Calculations with PBEsol in ABINIT 10.8.3 determine the share of In replaced by Ga that brings the density of In2O3 (R-3c) to 6.403 g/cm³ within 0.040 g/cm³. Only the settings 0, 25, 50, 75 and 100 % are available for runs.

Starting at 0 %, the result is 7.213 g/cm³. The first run used the extreme setting, and its value was too high, so only settings on one side remain. Next is 25 %, giving 7.101 g/cm³.

Still short of the target after a step the right way. At 75 %, further on, the result is 6.705 g/cm³. The step helped but not enough. Continuing to 100 % gives 6.417 g/cm³. That matches 6.403 g/cm³ within tolerance, and the search stops here, after four runs.